This search varies the pressure for Al3AgSn (Cm) until its mean nearest-neighbour distance comes within 0.0040 Å of 2.8082 Å. Each run uses PBEsol in VASP 6.6.1. Runs are possible only at 0, 2.5, 5 and 10 GPa.

At 5 GPa, the first result is 2.7677 Å. The current result is too low. It is known that pressure usually brings the atoms closer together. This points to 0 GPa, which gives 2.8075 Å. This lies within the tolerance, so the search ends after two runs.